Which pressure gives TiO2 (P2_1/c) a volume per atom of 9.8 Å³, within 0.1 Å³? We answer this with PET-MAD-S 1.6 calculations in UPET 0.3.1. Here the calculation accepts only a few settings, namely 0, 4, 8, 12 and 16 GPa.

We start with 12 GPa and obtain 9.1 Å³. The value so far is too low. Since pressure lowers the volume per atom, we move to 4 GPa, which gives 9.5 Å³.

A straight line through the last two runs reaches the target at about -2.0 GPa. The nearest available setting is 0 GPa, which gives 9.8 Å³. We are now within the tolerance, so no further run is needed. The search takes three runs in total.